Which of 11 crystals that contain palladium has a maximum atomic spin moment of 3.783 μB, to within 0.100 μB? The maximum atomic spin moment is calculated with PBEsol in SIESTA, one candidate at a time. The table below gives the mean nearest-neighbour distance of each candidate, taken from earlier calculations.

| candidate | mean nearest-neighbour distance (Å) |
|---|---|
| FeCo2Pd (I4/mmm) | 2.55 |
| Co3Pd2 (C2/m) | 2.49 |
| MnFePd2 (I-4m2) | 2.65 |
| MnGaPd2 (Heusler) | 2.65 |
| Fe4Co5Pd (Cmmm) | 2.41 |
| Ni3Pd (Pmmm) | 2.46 |
| MnPd3 (Cu3Au type) | 2.72 |
| CoNiPdPt (Pmmm) | 2.60 |
| MnFeNiPd (P4mm) | 2.52 |
| Ni2PdPt (C2/m) | 2.59 |
| FePd (P4/mmm) | 2.65 |

Earlier results for crystals that contain palladium show that those with a larger mean nearest-neighbour distance mostly have a larger maximum atomic spin moment. We use this to guide the choice.

The first candidate is FeCo2Pd, whose maximum atomic spin moment comes out at 2.777 μB. The result is below the target. The next candidate should have a larger mean nearest-neighbour distance, and MnFePd2, at 2.65 Å, gives 3.776 μB. This crystal is therefore the one we wanted, found after two runs.